# Finding the pressure that gives Ti4Al3CoCu8 (P4/mmm) a chosen maximum atomic spin moment

At which pressure does the maximum atomic spin moment of Ti4Al3CoCu8 (P4/mmm) reach 1.74 μB, within 0.01 μB? This is answered by calculations with r2SCAN in the unnamed code. Within this protocol, a run can be made at each of 0, 4, 8, 12 and 16 GPa, and at no setting outside this list.

We begin at 0 GPa, which yields 1.81 μB. The value obtained at the extreme setting used first is too high. This leaves only the settings on one side to be examined, beginning with 8 GPa, for which the calculation gives 1.74 μB. The result lies close enough to the target of 1.74 μB, and the search stops after two runs.